### The thickness of a film with (100) faces needed for a chosen mean nearest-neighbour distance in HfSi (Pnma)

Target: a mean nearest-neighbour distance of 2.5447 Å for HfSi (Pnma), with a tolerance of 0.0010 Å. We vary the thickness of a film with (100) faces and calculate each case with r2SCAN in VASP. The settings we can actually compute are 6.8, 10.2, 13.7 and 17.1 Å, and no others.

At 17.1 Å the result is 2.5566 Å.

The first run used an end of the available range and gave a value above the target. Only settings on one side remain, so 13.7 Å is run next. It gives 2.5528 Å.

That step went the right way but not far enough, so we go on to 10.2 Å. It gives 2.5451 Å.

That is within the tolerance, so the search stops here.

Laid out in one table, in the order they were done, the runs look like this:

| thickness (Å) | mean nearest-neighbour distance (Å) |
|---|---|
| 17.1 | 2.5566 |
| 13.7 | 2.5528 |
| 10.2 | 2.5451 |